Finding the strain along [001] under uniaxial stress that gives Al3Sb2As (Cmcm) a chosen uniaxial stress

We want the strain along [001] under uniaxial stress at which Al3Sb2As (Cmcm) has a uniaxial stress of -1.9 GPa, within 0.2 GPa. To find it, runs are made with PET-MAD-S 1.6 in UPET. The choice of settings is limited to -2.4, -1.2, +1.2 and +2.4 %, and no further values can be calculated.

We begin at +1.2 %, which gives 0.8 GPa. The current value is too high. It is known that more stretching needs more tensile stress, so the appropriate next step is -1.2 %, for which the value is -0.9 GPa. A straight line through the last two runs reaches the target at about -2.6 %. The nearest available setting is -2.4 %, which gives -1.9 GPa. The result falls within the tolerance, so no further runs are needed. In all, three runs were made.

For reference, the runs are gathered below in the sequence in which they were performed.

```
strain (%)  uniaxial stress (GPa)
1.2                           0.8
-1.2                         -0.9
-2.4                         -1.9
```